### VMnB2O6 (R-3): biaxial strain in the (0001) plane needed for a chosen maximum atomic spin moment

Goal: find the biaxial strain in the (0001) plane at which the maximum atomic spin moment of VMnB2O6 (R-3) reaches 4.177 μB, within 0.006 μB. Calculations with PBE in VASP answer this. Possible settings: -1.6, -0.8, 0, +0.8 and +1.6 % only.

A first calculation at 0 % yields 4.211 μB.

That is too high, and one run does not show which way to go, so a second run is made at -0.8 %. It gives 4.179 μB. Target reached within the tolerance after two runs, so no further runs are needed.